Locating the share of Ag replaced by Ni that gives Al3Ag2 (P-3m1) a chosen volume per atom

This brief seeks the share of Ag replaced by Ni that brings the volume per atom of Al3Ag2 (P-3m1) to 13.8 Å³ within 0.2 Å³, using PBE in the unnamed plane-wave code. The choice of setting is confined to 0, 25, 50, 75 and 100 %.

Starting at 50 % gives 15.8 Å³. Too high, but a single run cannot show which way to go. A second run at 25 % gives 17.0 Å³.

Drawing a straight line through the last two results gives about 92 %, so the next run is at 100 %, the nearest setting. It gives 13.9 Å³. That is close enough to 13.8 Å³, and the search finishes here.

All runs described above are listed below in the order in which they were carried out.

| share replaced (%) | volume per atom (Å³) |
|---|---|
| 50 | 15.8 |
| 25 | 17.0 |
| 100 | 13.9 |